# Strain along [100] under uniaxial stress and the transverse strain of Zr3HfO8 (Pmm2)

For Zr3HfO8 (Pmm2), the question was at which strain along [100] under uniaxial stress its transverse strain would equal -0.24 %, within 0.05 %. It was answered with PBEsol calculations run in VASP 6.6.1. Runs were possible only at -1.5, -0.75, +0.75 and +1.5 %.

The first calculation was done at +1.5 % and gave -0.49 %.

The value so far was too low. Since a crystal that is stretched in one direction usually shrinks across it, the next run used -0.75 %, which gave 0.26 %.

From the last two runs, a linear estimate placed the target near +0.75 %. The closest setting that could be used was +0.75 %, where the value was -0.25 %.

That value was close enough to -0.24 %, and the search stopped there, having taken three runs.